There are 9 films that contain copper to choose from, and the aim is an ionisation energy of 5.39 eV, within 0.09 eV. Each candidate's ionisation energy is computed separately at the r2SCAN level in VASP. All structures had been relaxed beforehand at the PBE level.

Earlier calculations give the band gap of each candidate, as listed in the table below.

```
candidate,crystal structure,film,band gap (eV)
CuBiSeO(100),P4/nmm,7.9 Å,0.691
CuAsS(010),Pnma,5.7 Å,1.102
GaCuSeS(010),Cc,7.8 Å,1.429
RbCuTe(100),P4/nmm,11.8 Å,0.970
Li2CuO2(010),Immm,3.7 Å,1.123
CuSbSe2(010),Pnma,6.1 Å,0.911
AlCuS2(110),I-42d,9.4 Å,1.723
CuInS2(110),I-42d,3.9 Å,1.616
SrCuP(11-20),P6_3/mmc,4.1 Å,1.114
```

The choice is guided by earlier results for films that contain copper, in which the ionisation energy is mostly higher where the band gap is larger.

The first candidate is Li2CuO2(010), whose ionisation energy comes out at 3.52 eV.

As the result falls short of the target, the next candidate should have a larger band gap. CuInS2(110), with 1.616 eV, yields 5.55 eV.

To lower the result, a candidate with a smaller band gap is needed, and GaCuSeS(010) (1.429 eV) is calculated next, giving 5.40 eV.

This is the crystal that was looked for, and no further candidates need be examined.